## Finding the crystal among crystals that contain oxygen with the wanted band gap

The task is to pick out, from 12 crystals that contain oxygen, one with a band gap of 6.2 eV within 0.2 eV. The candidates are calculated singly with PBE+D3(BJ) in SIESTA. All geometries come from an earlier relaxation with PBEsol. Below is the mean atomic mass for every candidate, known before the search starts.

```
candidate   structure  mean atomic mass (u)
Na4SnO4           P-1                    31
La2AlGaO6        I4/m                    47
MgZn2CdO4        P3m1                    41
SiGe3O8          C2/m                    31
Bi2SeO2        I4/mmm                   106
La8Se3S5O4         P1                    79
SiO2         P4_32_12                    20
CuAgO            Cmcm                    62
MgHg7O8          P3m1                    97
GaInO3       P6_3/mmc                    47
MgZnSi2O6        C2/c                    24
SiGe3N4O2          P1                    33
```

Earlier results for crystals that contain oxygen show that those with a higher mean atomic mass mostly have a smaller band gap. We use this to guide the choice.

Starting with La2AlGaO6, we get a band gap of 3.5 eV. Since we fell short, the next candidate is SiO2, whose mean atomic mass is lower at 20 u. It comes out at 6.1 eV. This is the one we were looking for, found after two runs.